The lattice parameter b of Mg2Cd2TeS3 (Pmmm) is to reach 5.3998 Å within 0.0090 Å. The pressure needed is found by calculations with r2SCAN in VASP. Calculations can be run at 0, 2, 4 and 8 GPa and at no other settings.

Starting at 0 GPa, the result is 5.5712 Å.

The result is too high, and pressure usually shortens the lattice parameters. The search therefore continues with 4 GPa, giving 5.4742 Å.

A straight line through the last two results points to about 7.1 GPa. The nearest setting, 8 GPa, gives 5.3964 Å.

The search is complete after three runs, as this result lies within tolerance.

Below are all runs, in the order they were made.

\begin{tabular}{lr}
\hline
pressure (GPa) & b (Å) \\
\hline
0 & 5.5712 \\
4 & 5.4742 \\
8 & 5.3964 \\
\hline
\end{tabular}